For Hg5Se4S (R3m), we want a volume per atom of 28.831 Å³ (within 0.020 Å³) and ask which strain along [0001] under uniaxial stress gives it. Calculations with PET-MAD-S 1.6 in UPET 0.3.1 were used to find out. Only the settings -2, -1, 0, +1 and +2 % were possible for the runs.

We started at 0 % and got 29.042 Å³.

So far the value is too high. We know that stretching a crystal usually gives it more volume, so the next step was -1 %, which gave 28.936 Å³.

A linear estimate based on the last two runs gives about -2.0 %. We ran -2 %, as close to that as possible, and obtained 28.820 Å³.

We stopped here, since this result is within the tolerance. In total the search took three runs.